Tuning the electronic permittivity of BaTiO3 (R3m) through the strain along [0001] under uniaxial stress

Question: at which strain along [0001] under uniaxial stress does the electronic permittivity of BaTiO3 (R3m) reach 5.640, within 0.020? Calculations with PBE in VASP 6.6.1 answer it. The only available settings are -2, -1, 0, +1 and +2 %.

Starting at 0 % gives 5.515. Too low. One run gives no direction, so the second is at -1 %, giving 5.607. Right direction, not far enough. Next is -2 %, which gives 5.701. The search ends without a match. Of -2 % and -1 %, whose results enclose the target 5.640, -1 % is closer with 5.607, but still outside tolerance. A linear estimate places the target at about -1.4 %.